Calculations with SevenNet-0 in SevenNet serve to determine the biaxial strain in the (010) plane at which FeHO2 (Pnma) reaches a density of 3.962 g/cm³, within 0.009 g/cm³. Calculations can be carried out only at the following settings: 0, +1, +2 and +3 %.

A first run at 0 % yields 4.149 g/cm³.

Because stretching a crystal usually lowers its density, a value that is too high indicates which side to search next. The choice is +1 %, giving 4.087 g/cm³.

Drawing a straight line through the last two results points to about +3.0 %. At +3 %, the nearest setting available, the result is 3.966 g/cm³.

The search is complete, since this value is within the tolerance.